This section searches 14 films with (11-20) faces for an electron affinity of 4.26 eV, within 0.06 eV. Each candidate is calculated in turn with PBE+D3(BJ) in GPAW. Before these calculations, all structures were relaxed with PBE.

The following table gives the band gap of each candidate. The values come from earlier calculations.

| candidate | crystal structure | film | band gap (eV) |
|---|---|---|---|
| ZnSiN2(11-20) | R-3m | 8.5 Å | 1.272 |
| CdTe(11-20) | wurtzite | 4.7 Å | 2.423 |
| GaBAs2(11-20) | R3m | 14.9 Å | 0.180 |
| Be3Se2S(11-20) | – | 11 Å, S at the surface | 3.127 |
| Sr2AgAuBi2(11-20) | P-6m2 | 9.8 Å | 0.290 |
| In4CdAs4S(11-20) | R3m | 8.7 Å | 0.879 |
| Mg2SeS(11-20) | P3m1 | 6.2 Å | 2.783 |
| Al2Ga2BiSb2As(11-20) | – | 9 Å, As at the surface | 0.699 |
| AlGaInAs3(11-20) | P3m1 | 8.3 Å | 1.170 |
| AlGaAsN(11-20) | P3m1 | 7.2 Å | 0.502 |
| In2SbAs(11-20) | R3m | 9.1 Å | 0.675 |
| AlGaSbAs(11-20) | P3m1 | 10.6 Å | 0.982 |
| Cd2Si2As3P(11-20) | – | 8 Å, P at the surface | 0.404 |
| GaAlP2(11-20) | P3m1 | 3.9 Å | 2.118 |

Among films with (11-20) faces, a larger band gap mostly goes with a smaller electron affinity. The search uses this to pick candidates. A first calculation for CdTe(11-20) yields an electron affinity of 3.08 eV. This result is too low. A crystal with a smaller band gap is therefore next. This is GaBAs2(11-20), with a band gap of 0.180 eV. It gives 4.27 eV. The result for GaBAs2(11-20) is 4.27 eV. This meets the target.